Crystals that contain tin: screening by maximum zone-centre phonon frequency without LO shift

Goal: which of 10 crystals that contain tin has a maximum zone-centre phonon frequency without LO shift of 821.34 cm⁻¹, within 20.00 cm⁻¹? Maximum zone-centre phonon frequency without LO shift calculated one candidate at a time, with SevenNet-l3i5 in SevenNet. Each candidate's mean atomic mass is already available. Here it is.

<table>
<tr><th>candidate</th><th>structure</th><th>mean atomic mass (u)</th></tr>
<tr><td>Ti2SnPbO6</td><td>R-3</td><td>51.8</td></tr>
<tr><td>NaInSnO4</td><td>Pmc2_1</td><td>45.8</td></tr>
<tr><td>CaZrCu2Sn2</td><td>R3m</td><td>82.6</td></tr>
<tr><td>TaAlSn2O6</td><td>P4/mmm</td><td>54.1</td></tr>
<tr><td>KScSn2O6</td><td>P4/mmm</td><td>41.7</td></tr>
<tr><td>Ta2Sn2Pb4O13</td><td>Imm2</td><td>77.9</td></tr>
<tr><td>CoSnO3</td><td>R-3</td><td>45.1</td></tr>
<tr><td>TaGe3Sn4</td><td>P3m1</td><td>109.2</td></tr>
<tr><td>SnPbSeO2</td><td>P4/mmm</td><td>87.4</td></tr>
<tr><td>NiPdSn2</td><td>Pmc2_1</td><td>100.6</td></tr>
</table>

For crystals that contain tin, a higher mean atomic mass mostly goes with a lower maximum zone-centre phonon frequency without LO shift. That is from earlier results. We use it to pick the next candidate.

Began with CoSnO3, which gives 554.37 cm⁻¹. This is below the target, so a crystal with a lower mean atomic mass is next: KScSn2O6, with 41.7 u. It gives 822.30 cm⁻¹. This crystal is the one we wanted. Search done after two runs.